At which pressure does the density of GeO2 (rutile) come to 6.04 g/cm³, within 0.01 g/cm³? We answer this with PBE calculations in CP2K. Calculations are available only at 0, 1.5, 3 and 6 GPa.

We begin at 0 GPa, which gives 5.86 g/cm³. It is known that pressure raises the density. As the result was too low, the search moved to 3 GPa and obtained 5.95 g/cm³. A straight line through the last two runs reaches the target at about 6.0 GPa. The nearest available setting, 6 GPa, gives 6.04 g/cm³. With this, the search for 6.04 g/cm³ is complete after three runs.